The aim here is to find the pressure at which NbBiO4 (Cmmm) has a change in volume per atom of −7.20 % to within 0.40 %. We address this with MACE-MPA-0+D3(BJ) in MACE 0.3.16. Runs are available at 4, 8, 12 and 16 GPa and at no other settings.

Our first calculation was done at 16 GPa. It yields −8.21 %.

Because the first run was already at a limit of the range and came out too low, the remaining choices all fall on one side. 12 GPa was next in line and produced −6.45 %. The target of −7.20 % is bracketed by the results for 12 GPa and 16 GPa, adjacent settings, but both miss the tolerance. The best available choice is 12 GPa, giving −6.45 %. Drawing a straight line between the two results, the target would be reached at about 13.7 GPa.